Target: a volume per atom of 24.6 Å³ for YAlSe3 (R32), within 0.1 Å³. Parameter: biaxial strain in the (0001) plane. Method: MACE-MPA-0 in MACE 0.3.16. Calculations are available only at the following settings: -3, -2, -1 and 0 %.

A first calculation at 0 % yields 25.0 Å³. Given that the present value is too high and that stretching a crystal usually gives it more volume, the appropriate next setting is -2 %. It gives 24.4 Å³. A linear estimate from the last two points puts the target near -1.3 %. The run at -1 %, the closest available setting, gives 24.7 Å³. The result is within the tolerance, so no further runs are needed. Total: three runs.